### Adjusting the biaxial strain in the (100) plane to reach a target volume per atom in CdPb3Te4 (Imma)

At which biaxial strain in the (100) plane does the volume per atom of CdPb3Te4 (Imma) come to 31.0 Å³, within 0.1 Å³? This is found out here by a series of calculations with PBEsol, carried out in VASP. For this question, the settings at which runs can be carried out are -2.4, -1.6, -0.8 and 0 %, and no others.

At -0.8 %, the first run gives 31.5 Å³.

So far the result is too high. It is known that stretching a crystal usually gives it more volume. Accordingly, -2.4 % is tried next, and 30.5 Å³ is obtained.

If a straight line is drawn through the last two results, the target is reached at about -1.60 %. The run is made at the nearest available setting, -1.6 %, and gives 31.0 Å³.

The result is close enough to the target, 31.0 Å³, and no further runs are needed. In total, three runs were made.